I tried to identify which of 12 aluminium-doped crystals has a gap between filled and empty levels matching 0.38 eV within 0.07 eV. For this I ran r2SCAN+D3(BJ)-ATM calculations in the unnamed plane-wave code, one candidate at a time.

I started from earlier calculations of the change in volume per atom, which I collected for all candidates in this table:

| candidate | crystal structure | defect | change in volume (%) |
|---|---|---|---|
| InAgO2 | R-3m | Al-doped, cell of 28 atoms | -4.0 |
| SiC | P6_3mc | Al-doped, cell of 48 atoms | 0.7 |
| In4CdP4S | R3m | Al-doped, cell of 40 atoms | -1.2 |
| SiO2 | P4_2/mnm | Al-doped, cell of 24 atoms | 1.8 |
| ScZnInO4 | R3m | Al-doped, cell of 28 atoms | -3.0 |
| Mg2Zn2Hg3Te7 | Cm | Al-doped, cell of 28 atoms | 1.5 |
| MgInAg2F7 | Imma | Al-doped, cell of 44 atoms | -2.8 |
| RuSi | P2_12_12_1 | Al-doped, +1.5% biaxial strain in the (001) plane, cell of 32 atoms | 0.1 |
| In2S3 | R-3c | Al-doped, cell of 30 atoms | -2.0 |
| Sb2AsS2 | C2/m | Al-doped, cell of 30 atoms | -0.6 |
| In5AgSe4S4 | P-42m | Al-doped, cell of 28 atoms | -1.7 |
| ZnF2 | rutile | Al-doped, cell of 48 atoms | 0.3 |

Earlier results for aluminium-doped crystals show that those with a larger change in volume per atom mostly have a smaller gap between filled and empty levels. I used this to guide my choice.

The first candidate I calculated was Al-doped In4CdP4S, and its gap between filled and empty levels came out as 1.07 eV. Because the result was too high, I looked for a larger change in volume per atom and chose Al-doped ZnF2 at 0.3 %. I got 0.00 eV. The straight line through the two most recent results meets the target at a change in volume per atom of about -0.2 %. The nearest candidate still left was Al-doped RuSi (0.1 %), which gave 0.00 eV. The value was too low. I therefore picked Al-doped Sb2AsS2, with a smaller change in volume per atom of -0.6 %, and got 0.34 eV. So this is the crystal I was searching for, and I stopped at this point.